**Locating a crystal with a chosen maximum zone-centre phonon frequency without LO shift among crystals of space group R3m**

Our target is a maximum zone-centre phonon frequency without LO shift of 273.97 cm⁻¹, within 20.00 cm⁻¹, among 11 crystals of space group R3m. Candidates are calculated one at a time with PBEsol in VASP. The following table collects the volume per atom for each candidate, as obtained in earlier calculations.

| candidate | volume per atom (Å³) |
|---|---|
| Cd5Te2SeS2 | 29.1 |
| NaLiBrCl | 20.9 |
| Hg5Te2Se2S | 30.5 |
| CuSiBiS | 22.5 |
| KAsCO | 27.5 |
| CsIO3 | 19.5 |
| ZnAl3GaCdO8 | 10.3 |
| In2O3 | 13.5 |
| In2BiSb | 36.3 |
| Al2Ga2InP5 | 21.3 |
| Si3Ge4Sn3 | 25.3 |

Earlier results for crystals of space group R3m show that those with a larger volume per atom mostly have a lower maximum zone-centre phonon frequency without LO shift, and we use this to guide the choice among them. The search starts with CsIO3, which gives 724.75 cm⁻¹. The value lies above the target, so we move to KAsCO, whose larger volume per atom of 27.5 Å³ should help. It gives 1743.69 cm⁻¹. KAsCO does not follow the rule of thumb: its result lies further from the target, so the volume per atom is not the whole story. The search continues. Since the value is too high, the next candidate should have a larger volume per atom. We chose In2BiSb, with 36.3 Å³, and found 165.60 cm⁻¹. To bring the result up, we pick a crystal with a smaller volume per atom, namely Hg5Te2Se2S (30.5 Å³), and obtain 239.17 cm⁻¹. Drawing a straight line through the last two points, we expect the target at a volume per atom of roughly 27.8 Å³. Cd5Te2SeS2, at 29.1 Å³, is the nearest of those remaining and gives 279.43 cm⁻¹. This is within the tolerance of the target value, so this crystal is the one we were looking for, found after five runs.